The question here is what pressure brings the maximum zone-centre phonon frequency without LO shift of In2SeS (P6_3mc) to 279.3 cm⁻¹, within 1.0 cm⁻¹. Runs with PBE+D3(BJ) in VASP are used to find it. Calculations exist at 0, 1, 2 and 4 GPa. Settings in between were not run.

A first run is made at 1 GPa. It gives 276.3 cm⁻¹. Too low so far. A second point is needed to find the direction, and the run at 4 GPa gives 293.2 cm⁻¹. Drawing a straight line through the last two results puts the target near 1.5 GPa. The closest setting that can be used is 2 GPa, and it gives 282.2 cm⁻¹. The search stops here without a setting that fits. The neighbouring settings 1 GPa and 2 GPa give results on both sides of 279.3 cm⁻¹, but both are outside the tolerance. The closer of the two is 2 GPa, with 282.2 cm⁻¹. A straight line between them suggests about 1.5 GPa as the point where the target would be met.